# The biaxial strain in the (11-20) plane at which RhRu (R-3m) reaches a target volume per atom

For RhRu (R-3m), we search for the biaxial strain in the (11-20) plane that gives a volume per atom of 13.229 Å³ within 0.020 Å³. The calculations use r2SCAN in VASP. Only the settings -2.25, -1.5, -0.75 and 0 % are open to calculation.

At 0 %, the first run yields 13.659 Å³. So far the result is too high, and stretching a crystal usually gives it more volume. The search therefore continues with -0.75 % and obtains 13.514 Å³. A straight line through the two latest results crosses the target near -2.22 %. We therefore calculate at -2.25 %, the nearest setting, and get 13.241 Å³. This lies within the tolerance of the target, so the search ends.

The following table summarises all of these runs in the sequence in which they are carried out.

```
strain (%)  volume per atom (Å³)
0                         13.659
-0.75                     13.514
-2.25                     13.241
```